**Memo: which of the crystals that contain selenium meets the wanted density**

Out of 9 crystals that contain selenium, I want one whose density comes to 4.8 g/cm³ within 0.2 g/cm³. The calculations use rev-vdW-DF2 in VASP, and I do them for one candidate at a time. The mean atomic mass of each candidate is known in advance, as listed here.

```
candidate    structure  mean atomic mass (u)
Sn4TeSeS2         Pmm2                 93.19
Ti2TeSeS2         P3m1                 61.07
Re4Te6SeS         P3m1                135.12
MgIn2Se4          R-3m                 81.40
PbSe            P6_3mc                143.09
Ga2In2TeSe3       P3m1                 91.70
Mn2P2Se3S3          Cm                 50.49
ZnSnSe2            R3m                 85.51
Pt4TeSe7            Cm                121.73
```

Earlier results for crystals that contain selenium show that those with a higher mean atomic mass mostly have a higher density. I used this to guide the choice.

First run: Sn4TeSeS2, giving 5.7 g/cm³.

That is too high, so the next candidate should have a lower mean atomic mass. I chose MgIn2Se4, whose mean atomic mass is 81.40 u. It gives 4.9 g/cm³.

That settles it: MgIn2Se4 gives 4.9 g/cm³, which meets the target. Total: two runs.